# Screening crystals of three elements by Debye temperature

Among 14 crystals of three elements, we look for one with a Debye temperature of 481 K, within 20 K. We calculate candidates one by one with MACE-MPA-0 in MACE 0.3.16.

We already know the mean atomic mass of every candidate, as the table shows.

```
candidate,mean atomic mass (u)
ScGa3O6 (P-3m1),35.01
TaCo2Ag (P4/mmm),101.67
Ca2MgSe3 (Cc),56.90
Li8Se3S (Pm-3m),27.04
Na2AgI3 (P-3m1),89.09
YInS2 (R3m),66.96
TaNbN2 (P-6m2),75.47
IrRu3O8 (P2/m),51.95
TiAl4Mo (Amm2),41.96
AlGaAu (P4mm),97.89
Zr3MoN2 (Imm2),66.27
CdCoO2 (Pmmm),50.84
Al4Co3Ni4 (P3m1),47.23
In4SbAs3 (P-43m),100.73
```

The choice follows a trend seen in earlier results for crystals of three elements. Those with a higher mean atomic mass mostly have a lower Debye temperature.

1. We start with Al4Co3Ni4, whose Debye temperature comes out at 422 K.
2. The value is too low. Next comes ScGa3O6, whose mean atomic mass of 35.01 u is lower, and it gives 566 K.
3. A linear estimate from the last two results points to a mean atomic mass of about 42.22 u. We take TiAl4Mo, at 41.96 u the closest remaining candidate, and obtain 487 K.

That value matches the target, 481 K, and the search ends after three runs.